The search covers 12 films with (10-11) faces for an ionisation energy of 6.600 eV, within 0.100 eV. Each candidate is run separately with PBE in VASP. The table lists the band gap of each candidate, as known from earlier calculations.

```
candidate           crystal structure                     film  band gap (eV)
BaCd2P2(10-11)                  P-3m1                    3.4 Å            1.2
Li2Nb2SeO5(10-11)                   –   9 Å, Se at the surface            2.1
Al2S3(10-11)                     R-3c                    7.5 Å            2.7
Ca2Zn3CdSb4(10-11)                  –  14 Å, Cd at the surface            0.4
MgAl2C2(10-11)                  P-3m1                    7.9 Å            1.4
CaZn2As2(10-11)                 P-3m1                    9.7 Å            0.8
Ge(10-11)                    P6_3/mmc         17.1 Å, H-capped            0.3
BaMg2Sb2(10-11)                 P-3m1                   11.2 Å            0.8
Hf2P2S(10-11)                   P-3m1                    6.2 Å            0.5
Al4C3(10-11)                     R-3m                   11.5 Å            1.5
LiNbO3(10-11)                     R-3                   13.0 Å            3.7
CaZn2Sb2(10-11)                     –  14 Å, Zn at the surface            0.3
```

For films with (10-11) faces, earlier results suggest that the ionisation energy is mostly higher where the band gap is larger, so the choice follows the band gap. First up is BaMg2Sb2(10-11), at 4.610 eV. Since the result falls short of the target, the next candidate is chosen with a larger band gap. This is Li2Nb2SeO5(10-11), with a band gap of 2.1 eV, and its calculation yields 6.639 eV. This crystal is the one the search was looking for.